Formation energy of crystals of space group Cm: search for a target value

To find which of 11 crystals of space group Cm has a formation energy of -0.33 eV/atom within 0.05 eV/atom, candidates are calculated singly with PBE in CP2K 2026.2.

Below, each candidate is listed with its known mean atomic mass.

| candidate | mean atomic mass (u) |
|---|---|
| MgZnSe2 | 62 |
| Al2GaSbAs2 | 66 |
| Zn2Pb3Se2S3 | 101 |
| Li4SiGeS6 | 27 |
| In5Ag4Au3 | 133 |
| LuScTa2O8 | 59 |
| ScTa2NbRe2 | 145 |
| TiSiAs2O | 48 |
| GeSnSb4Se8 | 94 |
| In4As2PN | 82 |
| Zn4CdO5 | 45 |

Earlier data on crystals of space group Cm show that the formation energy is mostly higher where the mean atomic mass is higher. This holds for crystals of space group Cm and directs the search. First, Zn4CdO5 is calculated: -1.32 eV/atom. This is too low, so a crystal with a higher mean atomic mass is next: In4As2PN, at 82 u. It gives -0.07 eV/atom. A straight line through the last two points suggests a mean atomic mass of about 74 u, so Al2GaSbAs2, with 66 u, is next. It gives -0.33 eV/atom. This crystal satisfies the target, and no further candidates are needed.